Using PBEsol in VASP 6.6.1, I searched for the biaxial strain in its plane at which the film height of MgSnSeS (single layer) equals 4.70 Å, within a tolerance of 0.01 Å. Please keep in mind that the runs are restricted to 0, +0.75, +1.5 and +2.25 %.

I began at 0 %, which gave 4.74 Å. With the extreme setting of the first run giving too high a result, every remaining candidate lay on a single side of it. Of these, +1.5 % was tried next, and the calculation returned 4.67 Å. On a straight line through the two latest runs, the target falls at about +0.86 %. The run at +0.75 %, the closest available, gave 4.70 Å. As this is within the tolerance, no further runs were needed. The search took three runs in total.